The task is to find, among 10 crystals that contain selenium, a crystal whose minimum direct gap is 2.0 eV. A deviation of 0.1 eV is allowed. The calculations use G0W0@HSE06 in VASP 6.6.1, one crystal after another. All structures were first relaxed. This was done with r2SCAN+D3(BJ).

The mean atomic mass of each candidate is already known. It is listed below.

\begin{tabular}{lr}
\hline
candidate & mean atomic mass (u) \\
\hline
MoSe2 (P6\_3/mmc) & 84.63 \\
SeO2 (Aea2) & 36.99 \\
MoSeS (R3m) & 68.99 \\
Ga2TeSe (P3m1) & 86.50 \\
In2TeSe (P3m1) & 109.05 \\
Al2TeSe (P3m1) & 65.13 \\
SeC2S2N2 (Pnma) & 27.88 \\
In2TeSe (P-3m1) & 109.05 \\
SnSe2 (CdI2 type) & 92.22 \\
Se2C (rutile) & 56.65 \\
\hline
\end{tabular}

Earlier results for crystals that contain selenium show that those with a higher mean atomic mass mostly have a smaller minimum direct gap. We use this to choose the next candidate.

The first candidate is Al2TeSe. Its minimum direct gap comes out as 2.7 eV. This is too high. So we pick a crystal with a higher mean atomic mass: MoSe2, with 84.63 u. It gives 2.0 eV. The search ends here, since this crystal is the one we looked for.